Our aim was to tune the pressure until the lattice parameter c of TiSnTe4 (P-3m1) came within 0.050 Å of 12.382 Å. All runs were done in VASP 6.6.1 with r2SCAN+rVV10. The calculations could be done at 0, 1.5, 3, 4.5 and 6 GPa only.

The first run, at 0 GPa, gives 13.250 Å. Our current value is too high. From physics we expect that pressure usually shortens the lattice parameters. Following that, we chose 1.5 GPa, and it gave 12.805 Å. A linear estimate based on the last two runs gives about 2.9 GPa. We ran 3 GPa, as close to that as possible, and obtained 12.536 Å. Drawing a straight line through the last two results puts the target near 3.9 GPa, so we ran the closest available setting, 4.5 GPa, and got 12.365 Å. This is close enough to 12.382 Å, and we are done after four runs.